### Setting the volume per atom of KZr2BiO6 (Pmm2) by varying the pressure

The aim is the pressure at which KZr2BiO6 (Pmm2) has a volume per atom of 14.918 Å³, to within 0.060 Å³. Calculations use MACE-MPA-0 in MACE 0.3.16. Runs are restricted to 0, 2.5, 5 and 10 GPa, and the search is confined to these settings.

At 0 GPa, the first calculation gives 15.103 Å³.
It is known that pressure lowers the volume per atom. Because the current value is too high, the next run used 5 GPa and obtained 14.546 Å³.
The last two runs, joined by a straight line, point to about 1.7 GPa. At 2.5 GPa, the nearest available setting, the result is 14.809 Å³.
The search ends without a match. The target of 14.918 Å³ lies between the results for 0 GPa and 2.5 GPa, which are adjacent settings, yet both miss the tolerance. Of the two, 2.5 GPa comes closest with 14.809 Å³. Linear interpolation puts the target near 1.6 GPa.